**Finding the strain along [001] under uniaxial stress at which TaNbO5 (Pmn2_1) reaches a target minimum direct gap**

Problem: for TaNbO5 (Pmn2_1), which strain along [001] under uniaxial stress brings the minimum direct gap to 2.85 eV within 0.01 eV? Each trial is a PBE calculation in Quantum ESPRESSO. Only the settings 0, +1, +2 and +3 % can be used for runs.

Run 1, at 0 %, gives 2.93 eV. Since the first run sat at the end of the range and came out too high, the search can move in one direction only. Step: +2 %, giving 2.78 eV. A straight line through the last two runs reaches the target at about +1.1 %. The nearest available setting is +1 %, which gives 2.85 eV. Close enough to 2.85 eV, within the tolerance. Done.